Find the biaxial strain in the (0001) plane at which WMoS4 (P-6m2) has a volume per atom of 18.25 Å³, within 0.02 Å³. The runs use r2SCAN+rVV10 in the unnamed plane-wave code. The search is restricted to 0, +0.5, +1 and +1.5 %, since no other settings can be run.

The first run, at 0 %, gives 18.10 Å³. The value is too low. We know that stretching a crystal usually gives it more volume, so +0.5 % is the setting to try, and it yields 18.24 Å³. This is within the tolerance, and the search stops here, after two runs.